The aim is to identify, among 13 crystals that contain platinum, a crystal whose maximum zone-centre phonon frequency without LO shift is 189 cm⁻¹ within 20 cm⁻¹. Candidates are calculated sequentially with PBEsol, using VASP 6.6.1. The candidates and their known mean atomic mass are listed below.

| candidate | structure | mean atomic mass (u) |
|---|---|---|
| Ti4PdPt3Ge4 | P-43m | 97.8 |
| Co2PtSi3 | P4/mmm | 66.2 |
| PtRuO4 | Cmmm | 60.0 |
| TiPtGe | half-Heusler | 105.2 |
| Pt2Ge3 | P-3m1 | 121.6 |
| Cs2PtC2 | P-3m1 | 97.0 |
| Ni2Pt3 | P-3m1 | 140.5 |
| Cs2PtBr6 | Fm-3m | 104.5 |
| TiPtRuSi2 | I-4m2 | 80.0 |
| BePt2Ge | Heusler | 118.0 |
| CuPt4Ir | I422 | 172.7 |
| TaPt3 | Cu3Au type | 191.5 |
| Cu2PtRh | I-4m2 | 106.3 |

Earlier results for crystals that contain platinum show that those with a higher mean atomic mass mostly have a lower maximum zone-centre phonon frequency without LO shift. This guides the choice of candidates. The first calculation, for TiPtRuSi2, gives 585 cm⁻¹. The result is too high. The next candidate therefore has a higher mean atomic mass: BePt2Ge, at 118.0 u, which gives 254 cm⁻¹. The last two results, taken on a straight line, reach the target at a mean atomic mass of approximately 125.5 u. The candidate closest to this value is Pt2Ge3 (121.6 u), for which the result is 201 cm⁻¹. This lies within the tolerance, which identifies this crystal as the one sought.